Which biaxial strain in the (001) plane brings ZnGa2Se4 (Ama2) to the wanted strain normal to the plane?

At which biaxial strain in the (001) plane does the strain normal to the plane of ZnGa2Se4 (Ama2) come to -0.9 %, within 0.1 %? We run PBEsol calculations in Quantum ESPRESSO 7.5 to find out. We restrict the search to -1, -0.5, +0.5 and +1 %, since the setup allows runs at these settings only.

We begin with a run at -0.5 %, which gives 0.5 %. The result so far is too high. Since a crystal that is stretched in a plane usually gets thinner across it, the search moves to +1 %, which gives -0.9 %. The value is close enough to -0.9 %, so no further runs follow.